The density of Si5SnC6 (P3m1) is to be brought to 4.173 g/cm³, within 0.009 g/cm³, by a suitable choice of biaxial strain in the (0001) plane. The calculations use PBE in GPAW 26.7.0. The choice is limited to -2.4, -1.6, -0.8 and 0 %, since these are the only settings at which runs can be made.

The search starts at 0 %, with a result of 3.999 g/cm³. Here the value is too low, and stretching a crystal usually lowers its density. This points to −1.6 % as the next setting, which yields 4.114 g/cm³.

A straight line through the last two runs reaches the target at about −2.42 %. The nearest available setting is −2.4 %, which gives 4.174 g/cm³. This is close enough to the target to fall within the tolerance, and the search finishes with three runs.